## How the strain along [0001] under uniaxial stress sets the density of W4MoN5 (P-6m2)

Suppose we need the density of W4MoN5 (P-6m2) to be 14.683 g/cm³, to within 0.006 g/cm³. At which strain along [0001] under uniaxial stress does that happen? Calculations with r2SCAN in VASP 6.6.1 can tell us. In this tutorial, the only settings we can run are -1, -0.5, 0, +0.5 and +1 %.

As a first run, we take 0 %. This gives 14.625 g/cm³.

So far the value is too low. Since stretching a crystal usually lowers its density, the next setting should lie on the side this points to, so we try −0.5 %. It gives 14.652 g/cm³.

From the last two runs, a linear estimate puts the target at roughly −1.07 %. We take −1 %, the nearest available setting, and obtain 14.680 g/cm³.

This result is close enough to the target of 14.683 g/cm³, and the search stops here after three runs.